This entry tracks a search over thickness of a film with (110) faces for BP (zinc blende). The target is a mean nearest-neighbour distance of 1.9307 Å within 0.0010 Å, and each run uses PET-MAD-S 1.6 in UPET 0.3.1. Available settings for the runs: 6.4, 8, 9.6 and 11.3 Å, and no others.

First run at 8 Å: 1.9234 Å. That is too low, and one run does not show which way to move, so a second run goes at 11.3 Å. It gives 1.9350 Å.

The target lies between the results at 8 Å and 11.3 Å, so the next run is at 9.6 Å, between the two. It gives 1.9300 Å. That is within tolerance, so the search stops here.